Determination of the share of Hf replaced by Zr at which SrHfO3 (I4/mcm) attains a specified band gap

The question considered is which share of Hf replaced by Zr brings the band gap of SrHfO3 (I4/mcm) to 3.846 eV, with a tolerance of 0.020 eV. It is answered by PBEsol calculations in VASP. Calculations are available only at the following settings: 0, 25, 50, 75 and 100 %.

The first run, at 100 %, gives 3.683 eV.

A value that is too low at the outermost setting leaves only one direction open. This was the outcome of the first run, and the search continued with 50 %, which gave 3.851 eV.

The search therefore ends, having required two runs in total.